## Picking out a crystal with the right density of states near the Fermi level from crystals that contain niobium

Here we search among 15 crystals that contain niobium for a density of states near the Fermi level of 0.662 states/eV per atom. A result within 0.040 states/eV per atom counts as a match. We calculate the candidates one after another with r2SCAN in the unnamed code. Here are the candidates together with their mean nearest-neighbour distances, taken from earlier calculations.

\begin{tabular}{lrr}
\hline
candidate & structure & mean nearest-neighbour distance (Å) \\
\hline
ZrNb3CN3 & Amm2 & 2.179 \\
Nb2SnC & P6\_3/mmc & 2.396 \\
TiNbCN & P4/mmm & 2.182 \\
Ba2NbBiO6 & P4/mmm & 2.253 \\
NbV & CsCl type & 2.733 \\
NbMo2 & CdI2 type & 2.754 \\
Ti4NbN5 & R-3m & 2.123 \\
NbPt3 & Cu3Au type & 2.810 \\
HfTi2NbSi4 & Pmmm & 2.620 \\
NbSi4C5 & P3m1 & 1.911 \\
TiNbCo6 & P-6m2 & 2.445 \\
Nb5WSi4 & P4/mmm & 2.737 \\
Nb3Rh & Pm-3n & 2.650 \\
Zr2TaNbN4 & P-6m2 & 2.227 \\
NbSnPb2O6 & P4/mmm & 2.193 \\
\hline
\end{tabular}

Earlier calculations on crystals that contain niobium show a trend that guides our choice: crystals of this kind with a larger mean nearest-neighbour distance mostly have a higher density of states near the Fermi level.

We begin the search with Nb2SnC. The result is 0.414 states/eV per atom. Too low, so next comes HfTi2NbSi4 with a larger mean nearest-neighbour distance of 2.620 Å, giving 0.539 states/eV per atom. Too low. So the next pick has a larger mean nearest-neighbour distance. NbV, with 2.733 Å, gives 1.780 states/eV per atom. A straight line through the last two results puts the target at a mean nearest-neighbour distance of about 2.631 Å. Of the candidates left, Nb3Rh comes nearest, with 2.650 Å, and it gives 0.643 states/eV per atom. This matches the target of 0.662 states/eV per atom, so this crystal is the one we were looking for. The search took four runs.